### Screening crystals that contain zinc by their effective electron mass

We want a crystal with an effective electron mass of 0.239 mₑ, give or take 0.020 mₑ, from a set of 10 crystals that contain zinc. Each candidate gets its own PBE+D3(BJ) calculation in CP2K. The geometries used here had been relaxed with PBEsol first.

For reference, the table below gives the band gap of the candidates, taken from earlier calculations.

```
candidate	structure	band gap (eV)
ZnGaTlO4	R3m	0.434
Mg3ZnF8	Immm	5.497
ZnCdC2O6	R32	3.275
ZnCO3	R-3c	3.720
ZnAl4CdO8	Cm	2.058
MgZn2TeSe2	P3m1	0.845
Zn2CdTeSe2	P3m1	0.588
Zn3Cd2HgS6	P3m1	0.766
Zn2HgSe3	Imm2	0.377
Zn4SiSnO8	I-4	1.866
```

In earlier results for crystals that contain zinc, the effective electron mass was mostly larger where the band gap was larger. This helps decide which candidate to try. The first candidate is ZnCdC2O6. Its effective electron mass comes out at 0.707 mₑ. That is above the target. A crystal with a smaller band gap should help, so Zn2HgSe3 (0.377 eV) is next, giving 0.043 mₑ. The linear estimate is a band gap of about 1.232 eV. MgZn2TeSe2, whose band gap is 0.845 eV, comes nearest and gives 0.122 mₑ. By a linear estimate, the target needs a band gap of about 1.538 eV. Among the remaining crystals, Zn4SiSnO8 is closest at 1.866 eV. Its result is 0.266 mₑ. After four runs, nothing fits. Judging from the results and the search rule, the band gap we need should lie between 0.845 eV and 1.866 eV, and no candidate left to try has a value there. Nearest was Zn4SiSnO8, with 0.266 mₑ.